## Finding the strain along [0001] under uniaxial stress at which MoP (WC type) reaches a set Fermi velocity

I want the strain along [0001] under uniaxial stress at which MoP (WC type) has a Fermi velocity of 6.309 ×10⁵ m/s, to within 0.020 ×10⁵ m/s. The runs are PBEsol calculations in CP2K 2026.2. My calculations are restricted to -2.4, -1.6, -0.8 and 0 %, so the answer has to come from those runs.

First run at 0 %: 6.417 ×10⁵ m/s. Result of the first run too high, and that run used the extreme setting at its end of the range. So I can only move one way. −0.8 % gives 6.321 ×10⁵ m/s. The result matches the target of 6.309 ×10⁵ m/s closely enough, so I end the search.